**Looking through crystals that contain selenium for a suitable band gap**

Using FLEUR with LDA (VWN), the band gap is calculated for one candidate at a time, to find which of 11 crystals that contain selenium has a value of 1.75 eV, within 0.07 eV. Before these calculations, the crystal structures were relaxed with PBEsol, which is another method. Each candidate's mean atomic mass is known in advance and appears in the table below.

| candidate | structure | mean atomic mass (u) |
|---|---|---|
| KNaSe | P4/nmm | 47.02 |
| Mg3CdSe2S2 | Cmm2 | 50.92 |
| MgBeSe2 | R-3m | 47.81 |
| Zn3HgSeS3 | P3m1 | 71.49 |
| SrZrSeO2 | P4/mmm | 57.96 |
| PdPtTe2Se2 | P3m1 | 119.11 |
| Pb3Se2S | P-3m1 | 135.27 |
| MgPb2SeS2 | P-3m1 | 96.97 |
| Eu2TeSe | P4/mmm | 127.62 |
| Hg6SeS5 | P3m1 | 120.23 |
| Hg2TeSe | R3m | 151.94 |

Earlier results for crystals that contain selenium show that those with a higher mean atomic mass mostly have a lower value of the band gap. This was used to guide the choice of candidates.

1. Starting with Mg3CdSe2S2, the band gap comes out as 1.99 eV.
2. This is too high, so the next candidate has a higher mean atomic mass: SrZrSeO2, with 57.96 u. It gives 1.79 eV.

This is within the tolerance of the target, so this crystal is the one that was looked for.